# Searching crystals that contain nitrogen for a chosen band gap

This search goes through 10 crystals that contain nitrogen, calculating one band gap at a time with PBEsol in GPAW, until one comes within 0.030 eV of 0.610 eV. For the structure relaxation, PBE was used, which is not the method behind the values shown here.

Before the search begins, the mean atomic mass is known for every candidate. The table lists these values.

\begin{tabular}{lr}
\hline
candidate & mean atomic mass (u) \\
\hline
HfNbN2 (P-6m2) & 74.9 \\
Ga3InAs2N2 (Pm) & 62.7 \\
TaNbN2 (P-6) & 75.5 \\
In5AsP3N (Cc) & 75.6 \\
Al3GaP2N2 (Pm) & 30.1 \\
InAlN2 (Pm) & 42.5 \\
Al2InP2N (I-4m2) & 40.8 \\
Si2GeN4 (Pm) & 26.4 \\
Al3Ga3PN5 (P3m1) & 32.6 \\
Sc4AlGaN6 (Pmmm) & 30.0 \\
\hline
\end{tabular}

Among crystals that contain nitrogen, earlier results suggest that the band gap is mostly smaller when the mean atomic mass is higher. The search makes use of this trend.

1. The first candidate is Al2InP2N, with a band gap of 0.196 eV.
2. Too low. The next choice is Al3Ga3PN5, with a lower mean atomic mass of 32.6 u, and it yields 0.000 eV.
3. With Al3Ga3PN5, the value moved away from the target. The rule of thumb does not hold here, which means the mean atomic mass is not all that counts. We continue. Since the result is below the target, we look for a lower mean atomic mass. Si2GeN4, at 26.4 u, gives 3.490 eV.
4. The linear estimate from the last two results is a mean atomic mass of about 31.5 u. The closest remaining candidate is Al3GaP2N2, with 30.1 u, and it yields 0.564 eV.
5. From a linear estimate, a mean atomic mass of about 30.0 u should hit the target. Of the remaining crystals, Sc4AlGaN6 is closest at 30.0 u, and its result is 0.607 eV.

The search ends here, as this crystal matches what we were looking for.